Share of Si replaced by Ge required for a target band gap in SiO2 (P4_12_12)

At which share of Si replaced by Ge does the band gap of SiO2 (P4_12_12) reach 3.72 eV, within 0.10 eV? This is answered with PBEsol calculations in VASP 6.6.1. Runs are available only at 0, 25, 50, 75 and 100 %.

The search begins at 100 %, with a result of 3.38 eV.

The first run used the setting at one end of the range, and its value came out too low. That leaves only the settings on one side, so 75 % is tried next. It gives 3.75 eV.

The target is 3.72 eV, and this result is within tolerance. The search ends after two runs.